Aim: find the thickness of a film with (110) faces at which TaNbC2 (P4/mmm) has a work function of 3.646 eV (tolerance 0.020 eV). Method: PBEsol, run in SIESTA. These calculations use geometries relaxed earlier with PBE. We are restricted to 4.5, 6.7, 9 and 11.2 Å. Any other setting cannot be run.

Began at 9 Å and got 3.547 eV.

That is below the target. With only one point the direction is unclear, so a second run at 4.5 Å, giving 3.338 eV.

Since the last step went away from the target, the next run is at 11.2 Å, on the other side. It gives 3.639 eV.

This is close enough to 3.646 eV, so the search ends here, after three runs.